Goal: a density of 10.325 g/cm³, within 0.300 g/cm³, among 16 crystals of space group Cmm2. Method: LDA in VASP, applied to one candidate after another. The table gives the known mean atomic mass of each candidate:

| candidate | mean atomic mass (u) |
|---|---|
| TaNbNiMo3 | 103.4 |
| TaNbAlMo3 | 98.1 |
| Si5Sn2C | 48.7 |
| Hf2TaIrO8 | 71.5 |
| ZnAl2Se2S2 | 48.8 |
| TaNbWMo3 | 124.3 |
| Si2Ge3Pb2C | 87.6 |
| TaNbAgMo3 | 111.6 |
| TiIrRu2O8 | 47.5 |
| Ta2Si2Ge3C | 81.0 |
| ZnIn2Se2S2 | 73.9 |
| WTeSe3O3 | 74.5 |
| Y3In5N8 | 59.6 |
| SiGeSn2Se8 | 80.8 |
| HfGeSn2O8 | 51.4 |
| SiGeSn2O8 | 38.8 |

Earlier results on crystals of space group Cmm2 help here. Where the mean atomic mass is higher, the density is mostly higher. The next candidate is chosen on this basis. First candidate: TaNbAgMo3, with a density of 11.643 g/cm³. Above the target, so we move to a lower mean atomic mass. TaNbAlMo3 (98.1 u) yields 10.412 g/cm³. This crystal is the one sought. The search took two runs.